Which of 13 crystals that contain niobium has a mean nearest-neighbour distance of 2.55 Å, within 0.02 Å? We calculate the mean nearest-neighbour distance with PBE+D3(BJ) in GPAW, one candidate at a time. The mean atomic mass is known for all candidates. The table collects it.

```
candidate	mean atomic mass (u)
NbMo3Te3Se2S3 (Pm)	84.81
HfNb3S8 (P-3m1)	59.47
NbPI (P-6m2)	83.59
Nb2W2SeS7 (P3m1)	71.41
NbMoS4 (P-6m2)	52.85
Nb2SeS3 (P3m1)	60.16
NbWN2Cl2 (Cm)	62.61
NbAsS4 (P-6m2)	49.34
NbPtTe2Se2 (P3m1)	116.85
NbWTe2S2 (P3m1)	99.34
TaNbSe2S2 (P3m1)	82.65
NbMoSe4 (P2_1/m)	84.12
NbPC2 (P6_3mc)	36.98
```

Earlier results on crystals that contain niobium point to a trend: where the mean atomic mass is higher, the mean nearest-neighbour distance is mostly larger. This trend guides the choice.

We begin the search with NbMo3Te3Se2S3 and obtain 2.51 Å. The value is too low. Next comes NbWTe2S2, whose mean atomic mass of 99.34 u is higher, and it gives 2.54 Å. So this is the crystal we want. The search takes two runs in total.